For GaB7N8 (Imm2), the pressure is sought at which the band gap equals 0.87 eV to within 0.01 eV. The band gap is calculated with rev-vdW-DF2 using VASP 6.6.1. Only the settings 0, 0.5, 1 and 1.5 GPa were available for the calculations.

At 0 GPa, the result was 1.07 eV. Because the first run was made at the extreme setting and its result was too high, the search can proceed in one direction only. The run at 1 GPa followed and gave 0.93 eV. A linear estimate from the last two results places the target near 1.43 GPa. The run at 1.5 GPa, the closest setting available, gave 0.87 eV. The target is thus met within the tolerance, and the search concludes.